Target volume per atom of Ge2Sn3C (I-4m2): search over share of Sn replaced by Pb

Calculations with PET-OMAD-S in UPET 0.3.1 were used to determine the share of Sn replaced by Pb at which the volume per atom of Ge2Sn3C (I-4m2) reaches 23.782 Å³, within 0.200 Å³. No settings other than 0, 16.7, 66.7, 83.3 and 100 % were considered in the calculations.

A first run is made at 66.7 %. It gives 25.706 Å³. As the value is too high and a single run gives no direction, a further run at 16.7 % is required. It gives 24.271 Å³. Since the target was approached but not reached, the setting is moved further, to 0 %. This gives 23.757 Å³. The deviation from the target is within the tolerance. The search was therefore closed. An interpolation between the runs gives about 0.8 % for exactly 23.782 Å³.